Search over biaxial strain in the (111) plane for a target minimum direct gap in SrTiO3 (cubic perovskite)

At which biaxial strain in the (111) plane does the minimum direct gap of SrTiO3 (cubic perovskite) reach 1.870 eV, within 0.010 eV? Calculations with PBEsol in VASP 6.6.1 answer this. At settings other than -4.5, -3, -1.5 and 0 %, no runs can be done.

A first calculation at 0 % returns 2.168 eV.

Starting from an extreme setting gave a value that was too high. That leaves settings on one side only, and -1.5 % comes next, with a result of 2.103 eV.

That step went the right way but not far enough, so -3 % is next. It gives 2.006 eV.

From the last two results, a straight line suggests roughly -5.1 %. The nearest choice is -4.5 %, which gives 1.874 eV.

This falls within the tolerance, so the search for 1.870 eV ends with four runs.